Exercise: at which pressure does the mean nearest-neighbour distance of KAlTeS (Pmm2) reach 2.52 Å, within 0.01 Å? We answer this with PBEsol calculations in GPAW 26.7.0. Consider only 0, 1.5, 3 and 4.5 GPa, since runs at any other setting are not possible here.

The run at 1.5 GPa returns 2.54 Å.

With the value too high, the next setting is chosen on the side indicated by the fact that pressure usually brings the atoms closer together. This is 3 GPa, and the result is 2.52 Å.

Since this agrees with the target 2.52 Å within the tolerance, the search stops here.